### Setting the in-plane stress of W3Mo2 (C2/m) through the biaxial strain in the (001) plane

You want to know what biaxial strain in the (001) plane brings the in-plane stress of W3Mo2 (C2/m) to −3.743 GPa, give or take 0.800 GPa. I find out with PET-OMat-S in UPET 0.3.1. The available runs cover -1.6, -0.8, +0.8 and +1.6 %, with nothing in between.

The first result, at +0.8 %, is 3.891 GPa. At this point the result is too high, and more stretching needs more tensile stress. That points to −1.6 %, and the run there gives −8.607 GPa.

A straight line through the last two results points to about −0.67 %. I run −0.8 %, the closest setting available, and it gives −4.185 GPa. This meets the target −3.743 GPa within the tolerance, so no further runs are needed.

I put all the runs described so far into the following table, in the order I made them.

| strain (%) | in-plane stress (GPa) |
|---|---|
| 0.8 | 3.891 |
| −1.6 | −8.607 |
| −0.8 | −4.185 |